Band gap of LiBiO3 (R-3c) as a function of biaxial strain in the (0001) plane

At which biaxial strain in the (0001) plane does the band gap of LiBiO3 (R-3c) reach 0.538 eV, within 0.006 eV? We answer this with PBE calculations in VASP 6.6.1. The accessible settings are restricted to -2, -1, 0, +1 and +2 %.

We begin at -2 % and obtain 0.610 eV. An end setting was tried first, and its result exceeded the target. Settings on one side are left, so 0 % is run next, yielding 0.550 eV. Continuing beyond the last setting to +2 % gives 0.495 eV. Between 0 % and +2 % lies the target, and at +1 %, between them, the value is 0.522 eV. No setting meets the target of 0.538 eV. It lies between the results for the neighbours 0 % and +1 %, both outside tolerance. 0 % comes closest, at 0.550 eV, and a straight line between the two gives about +0.4 %.